## Tuning the strain normal to the plane of SnS2 (CdI2 type) through the biaxial strain in the (10-10) plane

This page records a search for the biaxial strain in the (10-10) plane that gives SnS2 (CdI2 type) a strain normal to the plane of 0.3 %, within 0.1 %. All runs were made with r2SCAN+D3(BJ) in the unnamed code. No settings other than -1.6, -0.8, +0.8 and +1.6 % are accessible for the runs.

First, -1.6 % is tried. This gives 0.6 %. Because a crystal that is stretched in a plane usually gets thinner across it, a value that is too high indicates on which side the next setting should lie. The setting +0.8 % was taken and yielded -0.3 %. About -0.80 % is obtained as a linear estimate from the last two runs. -0.8 % is the nearest setting available, and 0.3 % is found there. This result is accepted, as it falls within the tolerance of the target. The search required three runs.